# Strain along [11-20] under uniaxial stress required for a target median optical transition energy in SnS2 (P6_3mc)

The question considered is which strain along [11-20] under uniaxial stress brings the median optical transition energy of SnS2 (P6_3mc) to 4.87 eV, with a tolerance of 0.01 eV. It is answered by rev-vdW-DF2 calculations in VASP. Calculations are available only at the following settings: -2, -1, 0, +1 and +2 %.

The run at 0 %, the first of the series, gives 4.83 eV. As the result falls short of the target and its dependence is not yet known, a further run is made at -2 %. It gives 4.89 eV.

A straight line through the last two runs reaches the target at about -1.3 %. The nearest available setting is -1 %, which gives 4.86 eV. The result is close enough to 4.87 eV, so no further runs are needed. The search took three runs.